We want to know at what pressure the volume per atom of LiGaCo2O4 (C2/m) comes to 8.95 Å³, give or take 0.09 Å³. To find out, we run PET-OMAD-S in UPET. The available settings are 0, 4, 8 and 16 GPa. Nothing in between can be computed.

Our starting point is 16 GPa, with a result of 7.98 Å³. The result so far is too low. Since pressure lowers the volume per atom, the next run uses 4 GPa, which gives 9.26 Å³.

From the last two runs, a linear estimate puts the target at roughly 6.9 GPa. We run at 8 GPa, as close as we can get, and obtain 8.96 Å³. This value is close enough to the target, and we stop after three runs.